A search was made for the thickness of a film with (11-20) faces that brought the electron affinity of ZnAlPS (R3m) to 4.64 eV, within 0.03 eV, using calculations with LDA in GPAW. Before these calculations, the structures were relaxed with HSE06. Runs were possible only at the following settings: 5.7, 9.6, 13.4 and 17.2 Å.

The initial setting was 17.2 Å, for which 4.10 eV was obtained.

Since the first run already lay at an end of the range and fell below the target, the remaining choices lay on a single side. The search moved to 9.6 Å, where the result was 4.21 eV.

The direction of the last step was correct, but the target had not yet been reached. A run at 5.7 Å gave 4.66 eV.

The value was within the tolerance, so the search concluded after three runs.